## A target band gap among crystals of space group R3

The search asks which of 12 crystals of space group R3 has a band gap of 1.910 eV, within 0.100 eV. The band gap is calculated with PBEsol+U in SIESTA, one candidate at a time. The crystal structures used here had already been relaxed with PBE before these calculations were run.

The table below gives the mean atomic mass of each candidate, which was already known before the search began.

\begin{tabular}{lr}
\hline
candidate & mean atomic mass (u) \\
\hline
Mg2ZrSiO6 & 26.39 \\
Li2TiWO6 & 34.16 \\
Mg2TiGeO6 & 26.51 \\
Mg2HfSiO6 & 35.12 \\
MgTi2GeO6 & 28.87 \\
Ti2ZnGeO6 & 32.97 \\
Mg2TiSiO6 & 22.06 \\
Ti2CdGeO6 & 37.68 \\
Li2ZrWO6 & 38.49 \\
Ca2TiGeO6 & 29.66 \\
GaFeSb2O6 & 46.51 \\
Li2WSnO6 & 41.24 \\
\hline
\end{tabular}

Since earlier results for crystals of space group R3 show that those with a higher mean atomic mass mostly have a smaller band gap, the mean atomic mass served as a guide in choosing the next candidate.

The search begins with Li2ZrWO6, and the calculation gives 3.035 eV. That result is too high, so the next candidate is a crystal with a higher mean atomic mass: GaFeSb2O6, whose mean atomic mass is 46.51 u. It gives 1.824 eV. This crystal is therefore the one the search was looking for, found after two runs.